In this example, the question is which of 10 crystals of two elements has an elastic constant C33 of 241.70 GPa, within 20.00 GPa. We calculate the elastic constant C33 for one candidate at a time, using RPBE in SIESTA. Here is the formation energy of every candidate, taken from earlier calculations:

| candidate | structure | formation energy (eV/atom) |
|---|---|---|
| Al2O3 | R-3c | -2.819 |
| MgCd3 | P-6m2 | -0.034 |
| MgSi3 | P-6m2 | 0.414 |
| Al2Co | CdI2 type | -0.229 |
| AlSb | wurtzite | -0.211 |
| CoAg | WC type | 0.461 |
| RhW | P4/mmm | -0.148 |
| MgPb3 | P-6m2 | -0.006 |
| Al2Re | CdI2 type | -0.134 |
| ZrO2 | P4_2/mnm | -3.410 |

Since earlier results for crystals of two elements show that a higher formation energy mostly comes with a lower elastic constant C33, the formation energy gives us a hint about where to look. First on the list is MgSi3, which gives an elastic constant C33 of 104.43 GPa. That falls short, so the next candidate is Al2Co, with a lower formation energy of -0.229 eV/atom. Its result is 251.75 GPa. That value is close enough to the target of 241.70 GPa, and this crystal is the one the search was after. It took two runs.